Which pressure brings the mean nearest-neighbour distance of AlInAs2 (P-4m2) to 2.4548 Å, within 0.0040 Å? Calculations with PBEsol, carried out in Quantum ESPRESSO, settle this. The available runs are limited to 0, 2, 4, 6 and 8 GPa.

The search starts at 6 GPa, where the value is 2.4446 Å.

The value so far is too low. It is known that pressure usually brings the atoms closer together. The next setting is therefore 2 GPa, on the side this points to. It gives 2.4861 Å.

The target lies between the results at 2 GPa and 6 GPa. The next run is therefore at 4 GPa, between the two, and gives 2.4642 Å.

The search ends without a setting that meets the tolerance. The target of 2.4548 Å is bracketed by the results for 4 GPa and 6 GPa, which are neighbours. Of these, 4 GPa comes closest, with 2.4642 Å. Between the two results, a straight line meets the target near 5.0 GPa.